The biaxial strain in the (0001) plane at which the volume per atom of BaZrSi3O9 (P-6c2) attains 13.88 Å³, within 0.04 Å³, was located by means of rigid-ion Morse calculations in LAMMPS. Runs are available at -4.5, -3, -1.5 and 0 % and at no other settings.

The first run was performed at −1.5 % and gave 14.43 Å³. The current result was too high, and given that stretching a crystal usually gives it more volume, the appropriate next setting was −4.5 %. This run returned 13.90 Å³. The result is within the tolerance, and no further runs were needed. In total the search took two runs.